Calculations with PBE in VASP 6.6.1 determine the strain along [110] under uniaxial stress at which the band gap of ZrHfO4 (P-4m2) comes to 4.07 eV, within 0.02 eV. Runs are available only at 0, +1, +2 and +3 %.

The search starts at 0 %, which gives 4.26 eV. The starting setting lay at the limit of the range, and its value exceeded the target. All remaining candidates lay on one side of it. +2 % was tried next and gave 4.07 eV. This lies within the tolerance of the target, so the search ends.